## Screening crystals of the CdI2 type for a target Fermi velocity

Task: find which of 9 crystals of the CdI2 type has a Fermi velocity of 4.87 ×10⁵ m/s, within 0.08 ×10⁵ m/s. Fermi velocity calculated one candidate at a time with LDA+SOC in FLEUR. Before the runs, all structures had been relaxed with PBE+D3(BJ). Mean atomic mass is available for every candidate:

```
candidate,mean atomic mass (u)
PtSe2,117.7
VS2,38.4
TiS2,37.3
TaSe2,113.0
TaS2,81.7
NbS2,52.3
PtTe2,150.1
HfTe2,144.6
TiSe2,68.6
```

The choice of candidates relies on earlier results for crystals of the CdI2 type, in which a higher mean atomic mass has mostly come with a higher Fermi velocity.

First candidate: TaS2. Fermi velocity: 5.45 ×10⁵ m/s. Too high, so the search moves to a lower mean atomic mass. NbS2, with 52.3 u, gives 4.87 ×10⁵ m/s. Accepted as the crystal looked for. Total: two runs.